For a set of 9 crystals with the wurtzite structure, the task is to find one with a band gap of 1.72 eV, within 0.09 eV. Candidates are calculated one by one with AM05 in VASP 6.6.1. All structures used here had first been relaxed with PBEsol.

The following table gives the known mean atomic mass of each candidate.

```
candidate,mean atomic mass (u)
CdS,72.2
CdTe,120.0
GaN,41.9
GaAs,72.3
CdO,64.2
BN,12.4
BAs,42.9
MgSe,51.6
SiGe,50.4
```

For crystals with the wurtzite structure, earlier results show that a higher mean atomic mass mostly goes with a smaller band gap, and the choice of candidates followed this trend.

Starting with GaN, the calculated band gap is 1.99 eV.

Since the value is too high, the next candidate is SiGe, with a higher mean atomic mass of 50.4 u. Its result is 0.42 eV.

A straight line through the last two results puts the target at a mean atomic mass of about 43.4 u. Of the remaining candidates, BAs comes nearest (42.9 u), and it gives 1.05 eV.

From the results so far and the rule that guided the search, the wanted crystal should have a mean atomic mass between 41.9 u and 42.9 u. None of the untried candidates lies in this range. The closest result was that of GaN, with 1.99 eV.